### Search over biaxial strain in the (001) plane for a target mean nearest-neighbour distance in In4SbAs2P (Pmm2)

At which biaxial strain in the (001) plane does the mean nearest-neighbour distance of In4SbAs2P (Pmm2) come to 2.5977 Å, within 0.0020 Å? We answer this with calculations using LDA in CP2K. We restrict the calculations to the settings -2.4, -1.2, 0, +1.2 and +2.4 %, since the setup admits no others.

We start at +2.4 % and obtain 2.6168 Å.

The current value is too high. Since stretching a crystal usually moves its atoms apart, the search moves to 0 %, which gives 2.5990 Å. This is close enough to the target of 2.5977 Å, and the protocol ends after two runs.